Which biaxial strain in the (001) plane brings the in-plane stress of ZrHf2NbO8 (Pmm2) to 6.15 GPa, give or take 1.00 GPa? The answer comes from PET-OMAD-S calculations in UPET. The data set covers -2, -1, +1 and +2 % and no intermediate settings.

First, at −2 %: −12.01 GPa.

The value so far is too low. Since more stretching needs more tensile stress, the next run uses +1 %, which gives 5.82 GPa. That result is close enough to 6.15 GPa, and the search stops after two runs.